Adjusting biaxial strain in the (10-10) plane to reach a target maximum zone-centre phonon frequency without LO shift in GaInSb2 (P3m1)

The aim of this series is to determine at which biaxial strain in the (10-10) plane the maximum zone-centre phonon frequency without LO shift of GaInSb2 (P3m1) reaches 218.7 cm⁻¹, within 0.4 cm⁻¹. Calculations with LDA in CP2K are used to answer this. The available settings are limited to -3, -2, -1 and 0 %, and calculations at intermediate values are not possible.

The initial run was made at 0 % and produced 210.5 cm⁻¹. The starting setting was the most extreme one available. Its value fell short of the target. Settings on the far side do not exist, so the search moved the other way. With -2 %, the value is 217.8 cm⁻¹. The last step went in the right direction but not far enough, so the next run was made further on, at -3 %. It gave 218.9 cm⁻¹. The result is within the tolerance, so no further runs are required. If the runs are interpolated, 218.7 cm⁻¹ exactly is expected at approximately -2.82 %.

All of the runs discussed in this section are collected below in chronological order.

```
strain (%)  max. phonon at Γ, no LO shift (cm⁻¹)
0                                          210.5
-2                                         217.8
-3                                         218.9
```